The aim is to find the pressure for which PtS (P4_2/mmc) has a lattice parameter a of 3.45 Å, to within 0.01 Å. Calculations with r2SCAN, carried out in VASP 6.6.1, serve this purpose. Results can be obtained at 0, 4, 8 and 16 GPa, and at no other settings.

A first calculation is carried out at 16 GPa and returns 3.33 Å.

It is known that pressure usually shortens the lattice parameters. As the value at this stage is too low, the search proceeds to 4 GPa, which gives 3.45 Å. The target is thereby reached within the tolerance, and the search closes after two runs.